For SrSe (rock salt), the share of Sr replaced by Pb giving a Young's modulus of 61.3 GPa, within 0.9 GPa, is located through PET-OMAD-S calculations in UPET 0.3.1. Permitted settings for the runs are 0, 25, 75 and 100 %. Intermediate values are not available.

The first run, at 0 %, gives 65.7 GPa.
The first run already used a setting at the end of the range, and its value came out too high. That leaves only the settings on one side of it, so the next run uses 25 %. It gives 63.6 GPa.
A linear estimate from the last two runs puts the target at about 52 %. The run at 75 %, the closest setting, gives 59.1 GPa.
Look at 25 % and 75 %. No other setting lies between them. The target of 61.3 GPa falls between their results. But both results miss the tolerance. So the search ends with 75 % as the closest, at 59.1 GPa. Drawing a straight line between the two results gives about 51 %.